Search among 12 crystals that contain barium for a mean nearest-neighbour distance of 2.178 Å, within 0.030 Å. Each candidate is calculated separately with SevenNet-l3i5, using SevenNet.

Known in advance for every candidate: the mean atomic mass.

```
candidate       structure  mean atomic mass (u)
Ba2ZrSnO6          P4/mmm                 58.06
Ba2PCl               R-3m                 85.27
BaAgP            P6_3/mmc                 92.06
Ba2Sb2O5           P2_1/c                 66.46
BaPt4O8              R-3m                 80.43
Ba3TiO5            I4/mcm                 59.98
Ba2ZrPbO6            I4/m                 66.91
BaTiO3                R3m                 46.64
BaB6                Pm-3m                 28.88
BaHf2SnO6            Pmm2                 70.90
Ba2SrZr2Nb2O12       R-3m                 48.55
BaCaTiO4             I4mm                 41.32
```

In earlier results for crystals that contain barium, the mean atomic mass and the mean nearest-neighbour distance mostly rise together: a higher mean atomic mass, a larger mean nearest-neighbour distance. This trend guides the search among the candidates.

We start with BaB6. The result is 1.953 Å.

Too low. Next is a crystal with a higher mean atomic mass, namely BaCaTiO4 (41.32 u), which gives 2.144 Å.

From the last two results, a straight line places the target near a mean atomic mass of 43.53 u. Nearest among those left: BaTiO3 (46.64 u). Result: 2.061 Å.

For BaTiO3, the value moved away from the target. This shows that the mean atomic mass is not the only factor. We continue. To raise the result, Ba2SrZr2Nb2O12 is taken next, with a higher mean atomic mass of 48.55 u. It gives 2.181 Å.

This crystal meets the target 2.178 Å within the tolerance, so it is the one sought. The search ends after four runs.